Matching a required ionisation energy within a set of films with (100) faces

Among 13 films with (100) faces, one is sought whose ionisation energy equals 4.826 eV within 0.200 eV. The candidates are calculated one after the other with HSE03 in VASP 6.6.1. The structures entering these calculations were taken from an earlier relaxation with PBE.

For each candidate, the band gap has already been calculated. The values are as follows.

```
candidate,crystal structure,film,band gap (eV)
TiO2(100),Pbcn,4.6 Å,4.34
SiGe(100),Pmma,"9.9 Å, H-capped",1.58
ZrTiO4(100),I-4m2,7.8 Å,4.21
Sc2Al3GaN6(100),C2/m,13.6 Å,1.53
SrSnN2(100),P4/nmm,8.0 Å,0.91
SiGeO4(100),Cmmm,12.3 Å,3.99
HfTiO4(100),I-4m2,5.9 Å,3.78
Zr3Hf2O10(100),–,"9 Å, Hf at the surface",4.24
ZrO2(100),P4_2/nmc,9.1 Å,4.05
Li3AgBrCl3(100),I4mm,12.9 Å,3.83
NaBiS2(100),Fdd2,8.1 Å,2.30
Pb3TeSe2(100),Immm,6.4 Å,1.57
Ga2SbP(100),Pmn2_1,8.3 Å,1.72
```

Earlier results for films with (100) faces show that those with a larger band gap mostly have a higher ionisation energy. This guides the choice of candidates.

1. For SiGeO4(100), the first candidate, the calculation gives 9.189 eV.
2. The result lies above the target. The next choice is therefore SrSnN2(100), whose band gap of 0.91 eV is smaller. Its result is 4.207 eV.
3. A straight line through the last two results puts the target at a band gap of about 1.29 eV. Of the crystals left, Sc2Al3GaN6(100) comes nearest, with 1.53 eV. It gives 4.246 eV.
4. The result lies below the target. The next choice is therefore NaBiS2(100), whose band gap of 2.30 eV is larger. Its result is 5.257 eV.
5. The last two results suggest, by a linear estimate, a band gap of about 1.97 eV. Ga2SbP(100) is closest among those left, at 1.72 eV. It yields 5.391 eV.
6. Against the rule of thumb, the result for Ga2SbP(100) lies further from the target. Evidently the band gap does not account for everything, and the search goes on. Since the value is too high, a candidate with a smaller band gap is chosen, namely Pb3TeSe2(100) (1.57 eV). The calculation gives 4.777 eV.

This crystal therefore satisfies the condition, and the search ends after six runs.